## Matching a desired longitudinal speed of sound within a set of crystals that contain cadmium

The question here is which of 10 crystals that contain cadmium has a longitudinal speed of sound of 3.4 km/s, to within 0.1 km/s. I calculated the longitudinal speed of sound of the candidates one after another with Stillinger-Weber, using LAMMPS. The table below gives the known mean atomic mass of every candidate.

<table>
<tr><th>candidate</th><th>structure</th><th>mean atomic mass (u)</th></tr>
<tr><td>Cd3Hg3Se5S</td><td>P3m1</td><td>113.83</td></tr>
<tr><td>ZnCdSe2</td><td>P3m1</td><td>83.93</td></tr>
<tr><td>Cd6Te4SeS</td><td>P3</td><td>107.99</td></tr>
<tr><td>Cd3HgSeS3</td><td>P3m1</td><td>89.12</td></tr>
<tr><td>Cd2Hg6Te6SeS</td><td>Pm</td><td>144.06</td></tr>
<tr><td>ZnCd7Se8</td><td>P3m1</td><td>92.75</td></tr>
<tr><td>ZnCd2S3</td><td>P3m1</td><td>64.40</td></tr>
<tr><td>Zn4CdTeS4</td><td>R3m</td><td>62.98</td></tr>
<tr><td>Cd6Hg2Te6SeS</td><td>R3m</td><td>122.02</td></tr>
<tr><td>Zn3Cd8HgSe10S2</td><td>P1</td><td>89.58</td></tr>
</table>

I chose candidates using a trend seen in earlier results for crystals that contain cadmium: those with a higher mean atomic mass mostly have a lower longitudinal speed of sound. I started the search with ZnCdSe2, whose longitudinal speed of sound came out as 4.2 km/s. The value exceeds the target. I therefore chose a candidate with a higher mean atomic mass, namely Cd6Te4SeS (107.99 u), and obtained 3.7 km/s. A straight line through the last two results puts the target at a mean atomic mass of about 122.43 u. Of the remaining candidates, Cd6Hg2Te6SeS comes closest, at 122.02 u, and it gave 3.4 km/s. This crystal is therefore the one I was looking for.